The question here is which of 12 crystals of space group C2/m reaches a density of 8.2 g/cm³, within 0.5 g/cm³. Candidates are calculated one after the other with PET-OMat-S, using UPET. The following table shows the mean atomic mass of all candidates, known in advance.

| candidate | mean atomic mass (u) |
|---|---|
| YInN2 | 57.9 |
| BaPd2As2 | 100.0 |
| W2MoSi6 | 70.2 |
| BaNi2As2 | 80.9 |
| W5Mo | 169.2 |
| W3Mo5N8 | 71.5 |
| Mg | 24.3 |
| Mg2MnB6 | 18.7 |
| HfTa2CrW2 | 160.0 |
| Sr4MnPdO6 | 50.7 |
| Hf2Nb4C3 | 85.0 |
| Cr2PbAs2H2O10 | 36.6 |

Earlier results for crystals of space group C2/m show that those with a higher mean atomic mass mostly have a higher density. This guides the choice of candidates.

The search starts with Cr2PbAs2H2O10, whose density turns out to be 5.1 g/cm³.

That is below the target. The next candidate therefore has a higher mean atomic mass: W2MoSi6, at 70.2 u, which gives 8.5 g/cm³.

With this result the search is complete. It took two runs in total.